### Search over biaxial strain in the (0001) plane for a target density in NbW3S8 (P-6m2)

Which biaxial strain in the (0001) plane gives NbW3S8 (P-6m2) a density of 7.05 g/cm³, within 0.03 g/cm³? Runs with PBE+D3(BJ) in VASP 6.6.1 are used to find it. Runs are available only at -1.5, 0, +1.5 and +3 %.

At −1.5 %, the first run gives 7.24 g/cm³. The last result was too high. The next setting was chosen on the side indicated by a known effect. That effect is that stretching a crystal usually lowers its density. With 0 %, the value is 7.06 g/cm³. The search finished after two runs. The last result is within the tolerance.